Using SIESTA and AM05, we sought the biaxial strain in the (110) plane at which the maximum zone-centre phonon frequency without LO shift of TaC (rock salt) comes to 614.9 cm⁻¹, with a tolerance of 2.0 cm⁻¹. Runs are available only at -1.5, -1, -0.5 and 0 %.

Starting at -1.5 %, we obtain 619.5 cm⁻¹. With the first run at an extreme setting and its value too high, the search can only continue to one side. -0.5 % gives 589.4 cm⁻¹. The results at -1.5 % and -0.5 % enclose the target. At -1 %, between them, we get 613.5 cm⁻¹. This lies close enough to the target of 614.9 cm⁻¹, and the search is complete after three runs. Exactly 614.9 cm⁻¹ would follow at roughly -1.117 %, interpolated between runs.